# Target density for ZnGeN2 (Pna2_1): search over share of Ge replaced by Si

We search for the share of Ge replaced by Si that brings the density of ZnGeN2 (Pna2_1) to 5.5 g/cm³, allowing 0.1 g/cm³, using PET-MAD-S 1.6 in UPET. Only the settings 0, 25, 50, 75 and 100 % can be computed, and the search is restricted to them.

The first run, at 100 %, gives 4.9 g/cm³.

Run one was made at the edge of the available settings. Its value was too low, which leaves settings on one side only. Setting 50 % comes next and gives 5.5 g/cm³.

With this, the target is met and the search is complete.